A search was undertaken among 8 crystals of space group P3m1 that contain tin for a shear modulus of 51.39 GPa, within 2.00 GPa. Candidates are treated individually, with PBE in GPAW 26.7.0.

For each candidate, the formation energy has been determined in earlier calculations. These values are as follows.

```json
[
  {"candidate": "SiSnC2", "formation energy (eV/atom)": 0.422},
  {"candidate": "Si2Ge3Sn", "formation energy (eV/atom)": 0.085},
  {"candidate": "K2Sn2SbAs", "formation energy (eV/atom)": -0.363},
  {"candidate": "Ge4SnC", "formation energy (eV/atom)": 0.519},
  {"candidate": "MgSnN2", "formation energy (eV/atom)": -0.220},
  {"candidate": "GeSn", "formation energy (eV/atom)": 0.077},
  {"candidate": "K2Sn2SbP", "formation energy (eV/atom)": -0.333},
  {"candidate": "Si3Ge2Sn", "formation energy (eV/atom)": 0.101}
]
```

Within crystals of space group P3m1 that contain tin, earlier results suggest that the shear modulus is mostly higher where the formation energy is higher. The candidates are chosen with this in mind. The first candidate is Si2Ge3Sn, whose shear modulus comes out as 41.91 GPa. Since the value falls short of the target, the next candidate was chosen with a higher formation energy. This is Si3Ge2Sn, at 0.101 eV/atom, and the result was 43.68 GPa. As the value is too low, the search moved to a higher formation energy, taking SiSnC2 (0.422 eV/atom). The outcome was 114.39 GPa. The search has concluded without a match. On the basis of the results so far and the rule that guided the search, the wanted crystal should have a formation energy between 0.101 eV/atom and 0.422 eV/atom, but none of the untried candidates falls in that interval. The closest result was that of Si3Ge2Sn, at 43.68 GPa.